The goal is a Fermi velocity of 8.71 ×10⁵ m/s for MgB2 (P6/mmm), within 0.02 ×10⁵ m/s. We vary the pressure and calculate with WC in SIESTA 5.4.2. Calculations are available only at 0, 5, 10 and 20 GPa.

Run one uses 0 GPa and gives 8.34 ×10⁵ m/s. The search began at an end of the available settings. That result falls short of the target. The next candidate is 10 GPa, on the only side left. It yields 8.54 ×10⁵ m/s. A linear estimate from the last two runs gives about 18.5 GPa. We run at 20 GPa, the closest setting, and obtain 8.71 ×10⁵ m/s. The result lies within the tolerance. The search ends after three runs.

All runs described above are listed below in order.

| pressure (GPa) | mean Fermi velocity (×10⁵ m/s) |
|---|---|
| 0 | 8.34 |
| 10 | 8.54 |
| 20 | 8.71 |